# Finding the biaxial strain in the (001) plane that gives SiGe2C (P-4m2) a chosen density

We want the density of SiGe2C (P-4m2) to come to 4.71 g/cm³, give or take 0.01 g/cm³, by changing the biaxial strain in the (001) plane. Each run is a calculation with PBEsol in GPAW. Only the following settings are available for runs: -2, -1, 0, +1 and +2 %.

Starting at 0 %, we find 4.69 g/cm³.

Here stretching a crystal usually lowers its density. With the value so far too low, that places the next run at -1 %, and the result there is 4.75 g/cm³.

No setting meets the target of 4.71 g/cm³. Its value lies between the results for the neighbouring settings -1 % and 0 %, but both miss the tolerance. The nearer one is 0 %, which gives 4.69 g/cm³. Interpolating linearly between them, the target would be reached at about -0.3 %.